The question was which of 12 crystals that contain bromine had an effective hole mass of 1.28 mₑ, within 0.06 mₑ. We calculated the effective hole mass one candidate at a time, with PBEsol in VASP. The minimum direct gap of every candidate was already known from earlier calculations. Here they are.

```
candidate	structure	minimum direct gap (eV)
NaBrO3	P2_13	4.45
Cu3AgBr4	P-43m	0.38
ZnSnBr6	R-3	0.85
K3BrO	Pm-3m	0.90
BiBrO	Pnma	2.84
CsGeI2Br	Cm	0.66
KSnI2Br	Amm2	0.39
Cs2Pb2BrCl5	I4/mmm	1.68
MgBrF	P6_3/mmc	3.85
Cs3I2Br	I4/mmm	3.86
Cs3I2Br	Cmmm	3.85
Na5Br2Cl3	Immm	4.21
```

The choice followed earlier results for crystals that contain bromine. In these, the effective hole mass was mostly larger where the minimum direct gap was larger. Cs3I2Br (I4/mmm) was calculated first. The effective hole mass was 1.13 mₑ. This was too low. We picked Na5Br2Cl3, with a larger minimum direct gap of 4.21 eV. The result was 1.26 mₑ. This was the crystal we were looking for. The search stopped.